Problem: which of 10 crystals of space group P4/mmm has a shear modulus of 21.0 GPa, to within 3.0 GPa? We calculate the shear modulus with MACE-MPA-0 in MACE, one candidate at a time. The volume per atom of every candidate is already known from previous calculations. The values are collected here:

| candidate | volume per atom (Å³) |
|---|---|
| Re2MoO9 | 13.8 |
| Ca2ZrTiO6 | 13.1 |
| BaSr2Ta3O9 | 13.6 |
| Fe9CoPd2 | 12.6 |
| CsYHf2O6 | 14.2 |
| FePt6Si | 14.9 |
| Al4CuAg | 18.4 |
| BaYAu2O5 | 15.4 |
| NbRh | 16.0 |
| TiTaCN | 10.3 |

Earlier results for crystals of space group P4/mmm show that those with a larger volume per atom mostly have a lower shear modulus. We use this to decide which candidate to try next.

Our first candidate, Re2MoO9, gives 111.3 GPa. The value exceeds the target. Next is Al4CuAg, with a larger volume per atom, namely 18.4 Å³. The calculation gives 19.7 GPa. That makes it the crystal we set out to find.